The task is to find the pressure that brings the minimum direct gap of SiO2 (P3_221) to 8.26 eV within 0.03 eV. To this end, calculations were performed with HSEsol in VASP. The geometries were not relaxed in the present calculations. They had been relaxed earlier with PBEsol. Only the settings 0, 4, 8 and 16 GPa are open to calculation in the present work.

The initial run was made at 4 GPa and produced 8.17 eV. The result lies below the target. Since one run alone does not indicate the direction of change, a further calculation was performed at 16 GPa. It gave 8.60 eV. A straight line through the last two runs reaches the target at about 6.5 GPa. The nearest available setting is 8 GPa, which gave 8.33 eV. Although the target of 8.26 eV lies between the results of the neighbouring settings 4 GPa and 8 GPa, neither result is within the tolerance, and the search concludes here. The closest is 8 GPa, with 8.33 eV. A linear estimate between the two results puts the target near 6.2 GPa.